Adjusting share of Si replaced by Sn to reach a target lattice parameter b in SiGe3 (R3m)

For SiGe3 (R3m), the share of Si replaced by Sn is sought at which the lattice parameter b equals 3.9124 Å to within 0.0100 Å. The calculations employ LDA and were run in CP2K. The runs are restricted to 0, 33.3, 66.7 and 100 %, and no other settings are available.

The initial run was made at 100 % and produced 4.1120 Å. The first run used the setting at one end of the range, and its value came out too high. That leaves only the settings on one side, so 33.3 % is tried next. It gives 3.9765 Å.

A linear estimate from the last two results places the target at about 2 %. The run was made at 0 %, the closest setting available, and yielded 3.9137 Å. This value agrees with the target of 3.9124 Å within the tolerance, and the search ends here.